Using UPET with PET-OMat-S, candidates among 12 crystals that contain titanium are calculated one by one until one has a longitudinal speed of sound of 5.237 km/s, within 0.100 km/s.

Earlier calculations give the mean nearest-neighbour distance of each candidate:

```json
[
  {"candidate": "HfTiSi3Ge", "structure": "Cm", "mean nearest-neighbour distance (Å)": 2.56},
  {"candidate": "ZrHfTi2N4", "structure": "P2/m", "mean nearest-neighbour distance (Å)": 2.19},
  {"candidate": "TiCu2Ag", "structure": "I-4m2", "mean nearest-neighbour distance (Å)": 2.71},
  {"candidate": "TiCo3Ni3W", "structure": "Pmm2", "mean nearest-neighbour distance (Å)": 2.51},
  {"candidate": "HfTi5O6", "structure": "P-6", "mean nearest-neighbour distance (Å)": 2.04},
  {"candidate": "Ti2MoCN2", "structure": "P3m1", "mean nearest-neighbour distance (Å)": 2.12},
  {"candidate": "TiWO4", "structure": "Imm2", "mean nearest-neighbour distance (Å)": 1.89},
  {"candidate": "Ti2AgPt", "structure": "P4/mmm", "mean nearest-neighbour distance (Å)": 2.79},
  {"candidate": "TiCoNi2Si4", "structure": "Pm", "mean nearest-neighbour distance (Å)": 2.35},
  {"candidate": "Ti3NiSi8", "structure": "Pm-3m", "mean nearest-neighbour distance (Å)": 2.35},
  {"candidate": "TiCo2W", "structure": "P4/mmm", "mean nearest-neighbour distance (Å)": 2.59},
  {"candidate": "LaTiGa4", "structure": "P6/mmm", "mean nearest-neighbour distance (Å)": 2.72}
]
```

Among crystals that contain titanium, a larger mean nearest-neighbour distance mostly goes with a lower longitudinal speed of sound, according to earlier results. The choice follows this. Run 1 is Ti2MoCN2. Result: 8.284 km/s. The result is above target. Next comes LaTiGa4, whose mean nearest-neighbour distance is larger at 2.72 Å, and it gives 4.386 km/s. On a linear estimate, the required mean nearest-neighbour distance is about 2.59 Å. The nearest remaining crystal, TiCo2W with 2.59 Å, gives 5.086 km/s. Linear estimate: target at a mean nearest-neighbour distance near 2.56 Å. Of the remaining candidates, HfTiSi3Ge at 2.56 Å comes closest. Result: 5.840 km/s. After four runs, still no crystal found. Target: 5.237 km/s. Going by the results and the search rule, the mean nearest-neighbour distance of the wanted crystal should lie between 2.56 Å and 2.59 Å. None of the remaining candidates lies there. The nearest result was that of TiCo2W, 5.086 km/s.